Finding a target electron affinity among films that contain mercury

Among 13 films that contain mercury, we look for one with an electron affinity of 3.9 eV, within 0.1 eV. We calculate candidates one by one with r2SCAN in VASP.

Earlier calculations give the band gap of each candidate:

| candidate | crystal structure | film | band gap (eV) |
|---|---|---|---|
| Hg3TeS2(11-20) | P3m1 | 8.8 Å | 0.98 |
| Hg2TeS(11-20) | R3m | 8.8 Å | 0.99 |
| Cd2HgTe2Se(11-20) | P3m1 | 6.8 Å | 1.37 |
| MgCdHgTe3(010) | Imm2 | 4.6 Å | 1.93 |
| MgBeHgS3(11-20) | P3m1 | 5.8 Å | 2.47 |
| MgHgTeSe(11-20) | R3m | 4.4 Å | 2.44 |
| CdHg2Te3(11-20) | P3m1 | 4.6 Å | 1.77 |
| Hg5TeSe4(100) | I-4m2 | 6.6 Å | 0.77 |
| Hg5Te2S3(11-20) | R3m | 4.4 Å | 1.65 |
| CsYHgSe3(110) | Cmcm | 12.2 Å | 2.34 |
| Ag2HgSiTe4(100) | I-42m | 15.7 Å | 0.78 |
| KHgSe(001) | C2/m | 14.5 Å | 1.07 |
| HgS(10-10) | wurtzite | 14.4 Å | 0.54 |

Earlier results for films that contain mercury show that those with a larger band gap mostly have a smaller electron affinity. We use this to guide the choice.

For Cd2HgTe2Se(11-20), our first candidate, the electron affinity is 4.1 eV. The value is too high. Next comes Hg5Te2S3(11-20), whose band gap of 1.65 eV is larger, and it gives 3.8 eV. That value matches the target, 3.9 eV, and the search ends after two runs.